Goal: find, among 15 crystals of space group P3m1, a crystal with an elastic constant C44 of 70.52 GPa, within 7.00 GPa. We run PET-OMat-S in UPET on one candidate at a time.

From earlier calculations we already know the mean nearest-neighbour distance for every candidate. The table lists them.

```
candidate,mean nearest-neighbour distance (Å)
ZrHfTi4N6,2.167
CoCu5Ag2,2.566
Co5Ag6Au,2.636
Mg3CdO4,2.015
ZrW3N4,1.991
Co2NiSiGe,2.351
CrMoCN,2.091
TiTaNbC3,2.209
In3SbAs2,2.722
Ni2CuIr3,2.581
NiPdTeSe,2.614
NbVC,2.100
Si4Ge3Sn5,2.543
NiAgIr2,2.622
Ni3PtSiGe,2.407
```

Looking at earlier results for crystals of space group P3m1, we see that a larger mean nearest-neighbour distance usually comes with a lower elastic constant C44. That tells us where to look. We start with Co5Ag6Au, and its elastic constant C44 comes out at 22.59 GPa. Too low. Next is Ni3PtSiGe, whose mean nearest-neighbour distance is smaller at 2.407 Å, and it gives 46.29 GPa. A straight line through the last two results puts the target at a mean nearest-neighbour distance of about 2.173 Å. The closest remaining candidate is ZrHfTi4N6, at 2.167 Å, and it gives 167.13 GPa. Fitting a straight line through the last two results, we'd want a mean nearest-neighbour distance of roughly 2.359 Å. Co2NiSiGe comes closest among the rest at 2.351 Å. It gives 66.03 GPa. So the search stops here: this crystal is the one, found after four runs.